Among 9 crystals of three elements, we look for one with a minimum optical phonon frequency of 78.2 cm⁻¹, to within 3.0 cm⁻¹. Each candidate is calculated in turn, with PET-OMat-S in UPET 0.3.1.

The table lists the bulk modulus of each candidate, as known from earlier calculations.

```
candidate  structure  bulk modulus (GPa)
TaNb3Co12     P4/mmm               205.8
Pb2TeS          R-3m                40.4
CdCo2O3        I-4m2               114.5
Gd2AgGe2      P4/mbm                69.1
Co2Ni4Pd        R-3m               175.9
Zn3Ag3Sn2       Pmm2                59.3
AlRe2B2         Cmmm               286.6
Fe3Ni5Pt8       Amm2               194.8
Al4CuRu         I422                75.6
```

We can use a trend from earlier results. For crystals of three elements, the minimum optical phonon frequency is mostly higher where the bulk modulus is higher.

The first candidate, AlRe2B2, comes out at 99.4 cm⁻¹. Above the target, so we choose TaNb3Co12, whose bulk modulus of 205.8 GPa is lower, and obtain 124.4 cm⁻¹. For TaNb3Co12, the value went the wrong way despite the rule of thumb. Clearly the bulk modulus does not decide everything, and the search continues. Since the result is above the target, we pick CdCo2O3, with a lower bulk modulus of 114.5 GPa. Result: 79.0 cm⁻¹. That is within the tolerance, so the search is over.